Looking among 15 crystals of three elements for a mean nearest-neighbour distance of 1.94 Å within 0.03 Å. Mean nearest-neighbour distance is calculated for one candidate at a time, with PET-MAD-S 1.6 in UPET. Candidates and their known mean atomic mass:

```json
[
  {"candidate": "NbWO5 (I4mm)", "mean atomic mass (u)": 51},
  {"candidate": "BeInN (Cmce)", "mean atomic mass (u)": 46},
  {"candidate": "HgAl2Se4 (I-4)", "mean atomic mass (u)": 81},
  {"candidate": "Ga5Sb4As (Cm)", "mean atomic mass (u)": 91},
  {"candidate": "ScAuGe (P6_3mc)", "mean atomic mass (u)": 105},
  {"candidate": "BeInN (P2_1/c)", "mean atomic mass (u)": 46},
  {"candidate": "TaVC (P3m1)", "mean atomic mass (u)": 81},
  {"candidate": "PdSn2Pb2 (P2/c)", "mean atomic mass (u)": 152},
  {"candidate": "PtRhIr2 (P4mm)", "mean atomic mass (u)": 171},
  {"candidate": "Al3SbAs2 (Cmc2_1)", "mean atomic mass (u)": 59},
  {"candidate": "HfTa2Ge6 (C222)", "mean atomic mass (u)": 108},
  {"candidate": "Ga4AsN3 (P3m1)", "mean atomic mass (u)": 49},
  {"candidate": "MgTi2O5 (Cmcm)", "mean atomic mass (u)": 25},
  {"candidate": "W2SeO9 (P4/mmm)", "mean atomic mass (u)": 49},
  {"candidate": "HfTiH4 (R-3m)", "mean atomic mass (u)": 38}
]
```

Earlier results for crystals of three elements show that those with a higher mean atomic mass mostly have a larger mean nearest-neighbour distance. This guides the choice.

First candidate: Ga5Sb4As, mean nearest-neighbour distance 2.59 Å. This is too high, so a crystal with a lower mean atomic mass is taken next: HfTiH4, whose mean atomic mass is 38 u. It gives 1.95 Å. It is within tolerance, so this is the crystal sought.